This search sought the strain along [0001] under uniaxial stress giving Zn4TeSeS2 (P3m1) a mean nearest-neighbour distance of 2.4004 Å, within 0.0010 Å. All runs used r2SCAN with VASP. Runs were possible only at -2, -1, 0, +1 and +2 %.

A first calculation at −2 % returned 2.3826 Å. The value so far was too low. Since stretching a crystal usually moves its atoms apart, the next run used −1 %, which gave 2.3882 Å.

A straight line through the last two runs reached the target at about +1.2 %. The nearest available setting, +1 %, gave 2.4006 Å. This was close enough to 2.4004 Å to end the search. In total it took three runs.

The table below records every run from this study in the order it was carried out.

| strain (%) | mean nearest-neighbour distance (Å) |
|---|---|
| −2 | 2.3826 |
| −1 | 2.3882 |
| 1 | 2.4006 |